Finding the thickness of a film with (110) faces that gives BPC2 (P222_1) the right band gap

This search looks for the thickness of a film with (110) faces that brings the band gap of BPC2 (P222_1) to 0.36 eV, to within 0.01 eV, using vdW-DF-cx in SIESTA 5.4.2. All values refer to crystal structures that were relaxed beforehand with PBEsol. Runs are available at 5.7, 8.6, 11.4 and 14.3 Å and at no other settings.

The search begins at 11.4 Å, where the result is 0.39 eV. Too high, then. With just one result there is no telling which way to turn, so the search tries 14.3 Å next and obtains 0.43 eV. The result moved the wrong way, and a run on the other side at 8.6 Å gives 0.36 eV. This is within the tolerance of the target value, so no further runs are needed.